Target: a band gap of 0.9 eV, within 0.1 eV. Candidates: 8 crystals of four elements. Method: PBEsol in GPAW with local orbitals, one calculation at a time. The crystal structures were relaxed beforehand with a different method, r2SCAN.

Candidates and their known mean atomic mass:

```
candidate   structure  mean atomic mass (u)
ScInAg2S4        P2/m                 62.97
ZnCu2PbS4       I-42m                 65.99
Ca2TaBiO6       Fm-3m                 56.61
Zn2Pb2Se3S         Pm                101.77
Cu2HgSnS4       I-42m                 71.83
Li2MgSnSe4         Pc                 59.10
Na3Y3Se5S          Cm                 63.55
GeBi2Te2S2       Imm2                115.70
```

Earlier results for crystals of four elements show a trend. Those with a higher mean atomic mass mostly have a smaller band gap. This guides the choice.

Start with Li2MgSnSe4. Result: 1.9 eV. The result is above the target. So the next pick is Cu2HgSnS4, with a higher mean atomic mass of 71.83 u. It gives 0.0 eV. From the last two results, a straight line gives a mean atomic mass of about 65.80 u. The candidate ZnCu2PbS4, at 65.99 u, is nearest. It gives 0.0 eV. Too low. Next comes a crystal with a lower mean atomic mass, ScInAg2S4 (62.97 u). Result: 0.8 eV. This is the crystal that was sought.